I am looking for the share of Ga replaced by Al at which the density of GaSb (zinc blende) comes to 4.398 g/cm³ (within 0.060 g/cm³), using PBE in VASP. My runs are restricted to 0, 25, 50, 75 and 100 %.

At 50 % I get 4.689 g/cm³. The value is above the target, and with a single point I cannot tell which way to move. I tried 75 % next and got 4.384 g/cm³. This result lies within the tolerance, and I ended the search at this point. To reach exactly 4.398 g/cm³, the interpolated setting would be about 73.9 %.